## The volume per atom of Cs2SnI5Br (I4mm) as a function of biaxial strain in the (001) plane

Using PBEsol in VASP, we search for the biaxial strain in the (001) plane that gives Cs2SnI5Br (I4mm) a volume per atom of 41.462 Å³, within 0.070 Å³. Only the settings -1.2, 0, +1.2 and +2.4 % were available for the calculations.

At +2.4 %, the first calculation gives 42.788 Å³. The value so far is too high. Since stretching a crystal usually gives it more volume, the next setting should lie on the side that corrects this, so we try 0 %, which gives 41.928 Å³. A linear estimate from the last two runs puts the target near −1.3 %, so we run at −1.2 %, the closest setting available, and get 41.427 Å³. That is close enough to the target of 41.462 Å³, and the search stops after three runs.